**Picking one of the crystals that contain gallium by its elastic constant C33**

To find which of 11 crystals that contain gallium had an elastic constant C33 of 562 GPa (tolerance 20 GPa), I calculated the elastic constant C33 candidate by candidate using SevenNet 0.13.0 with SevenNet-l3i5. Values of volume per atom for all candidates were available from earlier calculations, as follows:

| candidate | structure | volume per atom (Å³) |
|---|---|---|
| ScGa2InS6 | P-3m1 | 21.370 |
| GaSbO4 | P3_121 | 16.378 |
| Al2GaB2N5 | R3m | 8.985 |
| ScGaCu2O4 | P-3m1 | 12.182 |
| AlGa3In2Sb6 | P3m1 | 32.221 |
| Al3Ga3SbAs5 | P3m1 | 24.831 |
| Ga2InBiO6 | P-3m1 | 12.895 |
| GaCuS2 | P3m1 | 19.290 |
| GaIn3Sb2As2 | R3m | 31.499 |
| Al2GaSbAs2 | I-4m2 | 26.054 |
| GaCuSO | P3m1 | 15.251 |

In earlier results for crystals that contain gallium, the elastic constant C33 was mostly lower when the volume per atom was larger, which I used to pick the next candidate.

First I calculated Ga2InBiO6. Its elastic constant C33 was 228 GPa. Too low, so I moved to a smaller volume per atom and tried Al2GaB2N5, whose volume per atom is 8.985 Å³. The result was 566 GPa. Since that was close enough to 562 GPa, this crystal was the one sought.